We seek the biaxial strain in the (001) plane that brings the effective hole mass of Si2GeSnO8 (Imm2) to 1.28 mₑ, within 0.01 mₑ, using PBEsol calculations in GPAW. Given: calculations can be carried out at -2, -1, 0, +1 and +2 % and at no intermediate or further setting.

Starting at 0 %: 1.32 mₑ.

The result exceeds the target. To find the direction, a second run is made at +1 %, giving 1.37 mₑ.

The linear estimate is about -0.8 %, and the nearest setting available is -1 %. It gives 1.28 mₑ.

The result lies within the tolerance around the target 1.28 mₑ. The search stops after three runs.